**KSnI3 (cubic perovskite): finding the pressure that gives a chosen density**

This search looks for the pressure that brings the density of KSnI3 (cubic perovskite) to 4.709 g/cm³, with a tolerance of 0.060 g/cm³, using PET-MAD-S 1.6 calculations run in UPET. The calculations are restricted to the following settings: 0, 2, 4, 6 and 8 GPa.

The initial setting is 0 GPa, and it gives 3.777 g/cm³.
Because pressure raises the density, a result that is too low tells us which side of the range to try next. We therefore choose 2 GPa and obtain 4.174 g/cm³.
From a straight line through the latest two values, the target falls at roughly 4.7 GPa. Running the nearest setting, 4 GPa, gives 4.472 g/cm³.
Based on a linear estimate through the last two runs, the target should lie at about 5.6 GPa. At 6 GPa, the nearest available setting, the result is 4.713 g/cm³.
This is within the tolerance, and the search ends with four runs in total.